The target was a minimum direct gap of 0.901 eV, within 0.030 eV, among 13 crystals that contain mercury. Each candidate was calculated separately with HSE06 in PySCF 2.15.1. Before these calculations, all structures had been relaxed using r2SCAN. The mean atomic mass was already known for every candidate, as listed below.

| candidate | mean atomic mass (u) |
|---|---|
| Zn2Hg2SeS3 (P3m1) | 88 |
| HgZnTe2 (P6_3mc) | 130 |
| ZnHg2Te3 (P3m1) | 142 |
| Hg2PbTe2Se (Imm2) | 157 |
| Cd2Hg2SeS3 (P3m1) | 100 |
| Cd2HgTe2S (Imm2) | 119 |
| Cd3HgSe2S2 (P3m1) | 95 |
| Cd2HgTe3 (P3m1) | 135 |
| ZnHgS2 (P6_3mc) | 83 |
| HgPb2S3 (Immm) | 119 |
| Cd2HgS3 (P3m1) | 87 |
| CdHgTeSe (Pmm2) | 130 |
| ZnHgSe2 (P6_3mc) | 106 |

The choice of candidates followed earlier results for crystals that contain mercury, in which a higher mean atomic mass mostly came with a smaller minimum direct gap.

The search started with Cd2Hg2SeS3, for which the result was 0.644 eV.

Since the value was below the target, the search moved to a lower mean atomic mass with ZnHgS2, at 83 u, which gave 1.141 eV.

From the last two results, a straight line gave a mean atomic mass of roughly 91 u for the target. Zn2Hg2SeS3, with 88 u, was nearest among those left and gave 0.885 eV.

The result matched the target of 0.901 eV within the tolerance, so this crystal was the one sought.